**Al2CoNi (P4/mmm): search over strain along [110] under uniaxial stress for a target maximum atomic spin moment**

The question was at which strain along [110] under uniaxial stress the maximum atomic spin moment of Al2CoNi (P4/mmm) came to 0.410 μB, within 0.004 μB. This was answered by PBEsol calculations in GPAW 26.7.0. Only the settings -3, -2, -1 and 0 % were available for runs.

The series began at -3 %, with a result of 0.281 μB. The first run had used a setting at one end of the range, and its result was too low. Only settings on one side were left, so -2 % came next. It gave 0.357 μB.

From a straight line through the last two points, the target lay at about -1.3 %. At -1 %, the nearest available setting, the result was 0.408 μB. The search ended here, since the result was inside the tolerance. Total: three runs.